**Determination of the share of Os replaced by Ru that gives AlOs (CsCl type) a specified longitudinal speed of sound**

This memo describes a search for the share of Os replaced by Ru at which AlOs (CsCl type) has a longitudinal speed of sound of 5.34 km/s, with a tolerance of 0.05 km/s. The calculations use PET-OMAD-S in UPET 0.3.1. Only the following settings can be evaluated: 0, 25, 50, 75 and 100 %.

The starting point is 100 %. The result there is 6.45 km/s. The opening run was placed at the end of the range and returned a value above the target. This leaves candidate settings on one side only. The run at 75 % follows and yields 6.08 km/s. A linear estimate from the last two runs places the target near 25 %. The run is therefore made at 25 %, the closest available setting, and gives 5.54 km/s. Drawing a straight line through the two most recent results gives an estimate of about 6 %. At 0 %, the nearest setting available, the value is 5.36 km/s. The result agrees with the target of 5.34 km/s within the tolerance, so no further runs are needed.